### Shear strain between [110] and [001] as a means of setting the mean nearest-neighbour distance of LaSi2 (I4_1/amd)

Using CP2K at the PBE level, we search for the shear strain between [110] and [001] at which the mean nearest-neighbour distance of LaSi2 (I4_1/amd) equals 2.6117 Å within 0.0007 Å. The set of settings at which runs were possible comprises 0, +2.25, +4.5 and +6.75 % and no others.

We begin at 0 %, which gives 2.6218 Å.

A result that is too high at the outermost setting leaves only one direction open. The subsequent run therefore used +2.25 %, for which the value was 2.6170 Å.

The straight line through the preceding two runs meets the target at roughly +4.7 %. At the nearest available setting, +4.5 %, the result is 2.6121 Å.

The value thus meets the target of 2.6117 Å within the stated tolerance, and the search ends here after three runs.